The question here is which pressure brings the lattice parameter c of La3Ti2N3O4 (I-4m2) to 20.33 Å within 0.02 Å, and we address it with PET-OMat-S in UPET. Only the settings 0, 4, 8 and 12 GPa were available for the calculations, and any answer must be drawn from them.

Starting at 0 GPa, the calculation returns 20.80 Å.

The value so far was too high. Because pressure usually shortens the lattice parameters, the next run used 4 GPa, which gave 20.63 Å.

Drawing a straight line through the last two results places the target near 11.1 GPa. The run at 12 GPa, the nearest possible setting, gives 20.34 Å.

The value is therefore acceptable, and the search concludes after three runs in total.